The task is to find the strain along [100] under uniaxial stress that brings the band gap of WTeS (Cm) to 0.793 eV, within 0.005 eV, with PBE+D3(BJ) calculations in VASP 6.6.1. Calculations are available only at -2.4, -1.6, -0.8 and 0 %.

A first calculation at -0.8 % gives 0.863 eV.

With the value too high and only one run so far, a second run at -1.6 % is needed. It yields 0.827 eV.

A linear estimate from the last two runs puts the target near -2.36 %. The closest setting available is -2.4 %, which gives 0.793 eV.

The result meets the target of 0.793 eV within the tolerance, so the search stops here.